Question: which of 10 crystals of four elements has a mean nearest-neighbour distance of 2.0211 Å, within 0.0200 Å? The mean nearest-neighbour distance is calculated with SevenNet-0 in SevenNet, one candidate at a time. The mean atomic mass is known for all candidates and is given here.

```
candidate,mean atomic mass (u)
NaLiTa2O6 (Pmm2),48.8
Sr2MgPb2O7 (P-42_1m),60.5
HfW3Mo2N6 (P-3m1),83.8
HfTiCd2O6 (I4/m),54.7
LuY2ClO4 (P4/mmm),56.5
Zr4AlGeC2 (P-6m2),61.1
AlGaCu2Se4 (P-3m1),67.5
Cu7Ag2Sn2Bi (P3m1),92.2
CoAu2Pd3Sn2 (Pmm2),126.2
Sr2NbInO6 (Amm2),47.9
```

Trend for crystals of four elements: higher mean atomic mass, mostly larger mean nearest-neighbour distance. Used to guide the search.

The search starts with CoAu2Pd3Sn2. The result is 2.8003 Å. Too high. Next is a crystal with a lower mean atomic mass, HfTiCd2O6 at 54.7 u. Result: 2.0642 Å. A straight line through the last two points meets the target near a mean atomic mass of 50.5 u. Among those left, NaLiTa2O6 is nearest with 48.8 u. Its result is 2.0144 Å. That matches 2.0211 Å. Search done after three runs.